We sought the biaxial strain in the (001) plane at which the volume per atom of TlI (rock salt) reaches 45.912 Å³, within 0.060 Å³, using PET-OMat-S calculations in UPET. Runs can be carried out only at -0.5, 0, +0.5 and +1 %, with no intermediate settings.

The first run, at 0 %, gives 45.128 Å³. With the current value too low, the choice of the next setting follows from the fact that stretching a crystal usually gives it more volume. Accordingly, +1 % is calculated next and yields 45.919 Å³. This value is within the tolerance, so the search ends after two runs.